# Tuning the minimum direct gap of GaInSeS (P-6m2) through the biaxial strain in the (0001) plane

It is to be determined at which biaxial strain in the (0001) plane a minimum direct gap of 0.87 eV ± 0.03 eV is obtained for GaInSeS (P-6m2). rVV10 calculations are run in Quantum ESPRESSO 7.5 for this. The calculations were done on structures that had previously been relaxed with PBE+D3(BJ). Runs may be carried out at -2, -1, 0 and +1 %, and at no other settings.

The first run is made at 0 %, and 0.49 eV is obtained. The value is too low. Since the direction is not yet known, -2 % is tried next, and 0.88 eV is obtained.

The target of 0.87 eV is reached within the tolerance. No further settings were tried. By interpolation between runs, the exact value of 0.87 eV corresponds to about -1.95 %.